## Tuning the minimum direct gap of CdI2 (CdI2 type) by number of layers

Task: find the number of layers at which the minimum direct gap of CdI2 (CdI2 type) reaches 2.350 eV, within 0.010 eV. Calculations with LDA in FLEUR answer this. The crystal structures were relaxed beforehand with PBE+D3(BJ). Runs are possible only at 1, 2, 3 and 4 layers.

A first calculation at 4 layers returns 2.274 eV. Run one took an extreme setting and fell short. Settings on one side are all that is left. Trying 3 layers gives 2.316 eV. Right direction, too short a step. Moving on to 1 layer gives 2.496 eV. Results at 1 layer and 3 layers bracket the target. The next run is at 2 layers, in between, giving 2.357 eV. That is within the tolerance of the target, so the search ends.